Which strain along [0001] under uniaxial stress gives BaTiO3 (R3m) a band gap of 2.45 eV, within 0.02 eV? Calculations with PW91 in VASP settle this. The crystal structures used here are relaxed beforehand with PBEsol. We can run the calculations only at -3, -1.5, 0, +1.5 and +3 %.

Our first run uses 0 % and returns 2.21 eV. The result falls short, and a single run does not tell us which way to move. A run at -3 % gives 1.98 eV. A straight line through the last two points meets the target at roughly +3.1 %. At +3 %, the nearest setting, we get 2.44 eV. This meets the target of 2.45 eV within the tolerance, which ends the search after three runs.

The following table collects the runs described above in the order in which they were carried out.

| strain (%) | band gap (eV) |
|---|---|
| 0 | 2.21 |
| -3 | 1.98 |
| 3 | 2.44 |